Matching a required volume per atom within a set of crystals of space group Cm

The aim is to find, among 15 crystals of space group Cm, one with a volume per atom of 13.59 Å³ to within 0.30 Å³. I compute the volume per atom for one candidate at a time using PBE+U in VASP 6.6.1.

Each candidate's mean atomic mass is known in advance, as listed in the following table.

```
candidate,mean atomic mass (u)
V3AlAgO8,32.0
Mn3Zn5O8,38.7
CsTiCoO4,43.4
Nb2NiPb3O9,67.3
MnCr2Cd2O8,39.4
Sr3CaNi2O6,43.0
Ta4Mn3O13,54.8
Ta6FePb2O18,68.3
Mn2CrPO7,27.7
Na3Ti7FeO17,26.1
CsMn3P5O19,27.0
Mn4B3BiO10,34.5
Nb2CrO7,35.0
KVAl10O17,21.8
Cs2Co2As2O7,49.7
```

I guide the selection by a trend seen in earlier results for crystals of space group Cm: a higher mean atomic mass mostly comes with a larger volume per atom.

KVAl10O17 is calculated first and gives 11.19 Å³.

The value lies below the target, so I select Mn4B3BiO10, with a higher mean atomic mass of 34.5 u. I find 11.64 Å³.

Too low. A crystal with a higher mean atomic mass comes next, namely CsTiCoO4 at 43.4 u, which gives 19.64 Å³.

Following a straight line through the last two results, the target should lie near a mean atomic mass of 36.7 u. The closest remaining candidate, Nb2CrO7 at 35.0 u, gives 13.71 Å³.

This crystal is the one sought, as its value is close enough to 13.59 Å³ to meet the tolerance.